We search 14 crystals that contain magnesium for a minimum direct gap of 1.6 eV, allowing a deviation of 0.1 eV. The calculations, one candidate at a time, use WC in FLEUR MaX-R8.1. Before these calculations, all structures were relaxed with a different method, PBEsol.

We can use the mean atomic mass, which is already known for all candidates, and which the table below lists.

| candidate | structure | mean atomic mass (u) |
|---|---|---|
| CaMgTe2 | P3m1 | 80 |
| Mg3CdSe4 | P-43m | 63 |
| MgZn2BeTe4 | P3m1 | 84 |
| MgH2 | Pa-3 | 9 |
| Mg2AsI | R3m | 63 |
| Mg4TeSeS2 | P3m1 | 46 |
| Mg3As2 | Pn-3m | 45 |
| Mg4Zn3O7 | R3m | 29 |
| MgGa4CdO8 | F-43m | 39 |
| CaMgFeH6 | F-43m | 14 |
| Mg5ZnO6 | Cmmm | 24 |
| MgBeHg2Te4 | P3m1 | 118 |
| MgZnO2 | R-3m | 30 |
| Mg2SeS | R-3m | 40 |

We can guide the search with a trend seen in earlier results for crystals that contain magnesium: where the mean atomic mass is higher, the minimum direct gap is mostly smaller.

Our first choice is MgBeHg2Te4. Its minimum direct gap is 0.2 eV. Because the value is below the target, we look for a lower mean atomic mass and take CaMgTe2 (80 u). Its result is 2.3 eV. A straight line through the last two results puts the target at a mean atomic mass of about 93 u. Of the candidates left, MgZn2BeTe4 is closest, at 84 u. It gives 1.6 eV. This is the crystal we wanted, found after three runs.